## Selecting among crystals of four elements by maximum zone-centre phonon frequency without LO shift

The search covers 11 crystals of four elements and stops at one whose maximum zone-centre phonon frequency without LO shift is 552.0 cm⁻¹, within 20.0 cm⁻¹. Calculations use SevenNet-l3i5 in SevenNet 0.13.0, one candidate per run. The table below gives the known mean atomic mass for every candidate.

| candidate | mean atomic mass (u) |
|---|---|
| VPbSeO2 (P4/mmm) | 74 |
| Ta3Co3SiGe2 (P-6) | 99 |
| Al3Ga3As2P4 (Pmm2) | 47 |
| Ba2ZrTiSe6 (Pmm2) | 89 |
| LiLaSn2O6 (I-42m) | 48 |
| Sr3HfTiO7 (I4mm) | 50 |
| Zr2HfNbO8 (Amm2) | 48 |
| YScGaN3 (P3m1) | 41 |
| ZrNbSiC (R3m) | 56 |
| Zn4PbTe2Se3 (R3m) | 96 |
| LuYAl2O6 (P2_1/c) | 41 |

The choice of candidate follows a trend from earlier results for crystals of four elements: where the mean atomic mass is higher, the maximum zone-centre phonon frequency without LO shift is mostly lower.

For Ba2ZrTiSe6, the first candidate, the result is 251.3 cm⁻¹.

The result lies below the target. Next is Sr3HfTiO7, whose mean atomic mass of 50 u is lower, and the calculation gives 666.3 cm⁻¹.

A straight line through the last two results puts the target at a mean atomic mass of about 61 u. Of the remaining candidates, ZrNbSiC comes nearest, at 56 u, and gives 544.9 cm⁻¹.

With this value inside the tolerance, the crystal is the one sought, and the workflow finishes after three runs.